The study searches 12 crystals that contain barium for one with a mean nearest-neighbour distance of 1.37 Å, within 0.07 Å. We compute the mean nearest-neighbour distance for one candidate after another, using PBE+D3(BJ) in VASP 6.6.1.

For every candidate, we know the mean atomic mass in advance, as the table shows.

<table>
<tr><th>candidate</th><th>structure</th><th>mean atomic mass (u)</th></tr>
<tr><td>BaSnF4</td><td>P4/nmm</td><td>55.3</td></tr>
<tr><td>BaAu2</td><td>P6/mmm</td><td>177.1</td></tr>
<tr><td>BaSnSeO2</td><td>P4/mmm</td><td>73.4</td></tr>
<tr><td>BaAlGeH</td><td>P3m1</td><td>59.5</td></tr>
<tr><td>BaSnTeO2</td><td>P4/mmm</td><td>83.1</td></tr>
<tr><td>Ba2N</td><td>R-3m</td><td>96.2</td></tr>
<tr><td>BaNaP</td><td>P-62m</td><td>63.8</td></tr>
<tr><td>BaS2</td><td>Cmce</td><td>67.2</td></tr>
<tr><td>BaO10</td><td>P4/mcc</td><td>27.0</td></tr>
<tr><td>BaSrO20</td><td>P422</td><td>24.8</td></tr>
<tr><td>BaHg2SnO5</td><td>P3m1</td><td>81.9</td></tr>
<tr><td>BaI2</td><td>Pnma</td><td>130.4</td></tr>
</table>

The search draws on earlier results for crystals that contain barium, in which the mean nearest-neighbour distance is mostly larger where the mean atomic mass is higher.

BaI2 comes first and gives 3.49 Å. The result exceeds the target. We therefore pick BaSrO20, whose mean atomic mass is lower at 24.8 u, and obtain 1.40 Å. It is the crystal the search is after, so no further candidate is checked.